### Selecting from crystals that contain tin by maximum zone-centre phonon frequency without LO shift

Out of 9 crystals that contain tin, one with a maximum zone-centre phonon frequency without LO shift of 372 cm⁻¹ is sought, within 20 cm⁻¹. Each candidate is calculated in turn with PBE in CP2K.

The volume per atom of each candidate is known from earlier calculations:

```
candidate   structure  volume per atom (Å³)
BaCaSn2O6      P4/mmm                 14.35
LaIn2Sn        P4/mmm                 28.04
SnO2         P4_2/mnm                 12.80
Cs2SnPbCl6     P4/mmm                 37.29
SnO2           C222_1                 23.55
TlSn3N          Pm-3m                 24.18
GeSnO4           Cmmm                 11.37
SiSn             Pmm2                 28.07
Si5Sn3           P3m1                 25.76
```

Previous results for crystals that contain tin suggest a link: a larger volume per atom mostly comes with a lower maximum zone-centre phonon frequency without LO shift. The choice of candidates follows this.

The search starts with GeSnO4, which gives 721 cm⁻¹. Too high. The search moves to a larger volume per atom and takes SnO2 (C222_1) (23.55 Å³). Its result is 843 cm⁻¹. The rule of thumb fails for SnO2 (C222_1), whose result moved away from the target. The volume per atom is only part of the picture. The search goes on. Since the value is too high, Cs2SnPbCl6 is chosen next for its larger volume per atom, 37.29 Å³. It gives 225 cm⁻¹. Since the value is too low, SiSn is chosen next for its smaller volume per atom, 28.07 Å³. It gives 383 cm⁻¹. That settles it: this is the crystal that was looked for.